Adjusting the biaxial strain in the (0001) plane to set the band gap of CaPbF4 (R-3m)

We sought the biaxial strain in the (0001) plane at which CaPbF4 (R-3m) had a band gap of 4.575 eV, within 0.007 eV, and answered the question with PBEsol in ABINIT 10.8.3. Calculations could be performed at -2, -1, 0, +1 and +2 %, and at these settings alone.

A first run was made at -1 %. It gave 4.480 eV. The value was too low. Since one run alone did not indicate the direction, a second one followed at +1 %, giving 4.548 eV. By a linear estimate through the last two points, the target lay at about +1.8 %. At +2 %, the nearest setting that could be used, the result was 4.579 eV. The result was therefore close enough to the target of 4.575 eV, and no further runs were made.